We look for the biaxial strain in the (001) plane at which SiGe3O8 (P2) has a band gap of 3.49 eV. A result within 0.02 eV of this counts as a match. All runs use r2SCAN in VASP. To answer this, we work with a short list of settings: -1, -0.5, 0, +0.5 and +1 %. No other settings can be used for the runs.

Our first calculation is at 0 %, and the result is 3.42 eV. This is too low. From one run alone we cannot tell which way to move, so a second run is made at +0.5 %. It gives 3.34 eV. If we draw a straight line through the last two results, it meets the target at roughly -0.44 %. We take the closest available setting, -0.5 %, and get 3.49 eV. We have reached 3.49 eV within the tolerance, and the search ends here.